This search looks for the pressure that gives Ti4Al2CN (P-3m1) a lattice parameter a of 2.9755 Å ± 0.0030 Å. The runs are made with PBEsol in VASP. The available settings are limited to 0, 2.5, 5, 7.5 and 10 GPa.

A first calculation at 0 GPa yields 3.0047 Å. So far the value is too high. It is known that pressure usually shortens the lattice parameters. This points to 2.5 GPa as the next setting. The result is 2.9888 Å. A straight line through the last two runs reaches the target near 4.6 GPa. The nearest available setting is 5 GPa, which gives 2.9740 Å. This matches the target of 2.9755 Å within the tolerance. The search stops here.

All runs are listed below in the order they were made.

| pressure (GPa) | a (Å) |
|---|---|
| 0 | 3.0047 |
| 2.5 | 2.9888 |
| 5 | 2.9740 |